For Sr6ZnRu2O12 (C2/m), the pressure is sought at which the lattice parameter b comes to 5.48 Å (within 0.01 Å). The runs use PBE in CP2K 2026.2. The accessible settings are limited to 0, 3, 6 and 9 GPa.

At 0 GPa the first run gives 5.57 Å.

The result so far is too high. As pressure usually shortens the lattice parameters, the search moves to 3 GPa, which yields 5.52 Å.

A straight line through the last two runs reaches the target at about 5.4 GPa. The nearest available setting is 6 GPa, which gives 5.48 Å.

The target 5.48 Å is met within the tolerance, and the search ends.